### Worked solution: matching the uniaxial stress of MnGa2Ir (P4/mmm) by choice of strain along [100] under uniaxial stress

The task is to find the strain along [100] under uniaxial stress that brings the uniaxial stress of MnGa2Ir (P4/mmm) to 0.745 GPa within 0.200 GPa. I use PET-OMat-S in UPET for each run. For the calculations, I am limited to -1, -0.5, +0.5 and +1 %.

A first run at -0.5 % yields -0.818 GPa. With the value too low, I use the fact that more stretching needs more tensile stress and pick +1 % next. This gives 1.493 GPa. A straight line through the last two runs reaches the target at about +0.51 %. The nearest available setting is +0.5 %, which gives 0.785 GPa. That is within tolerance: +0.5 % gives 0.785 GPa. I made three runs to get here.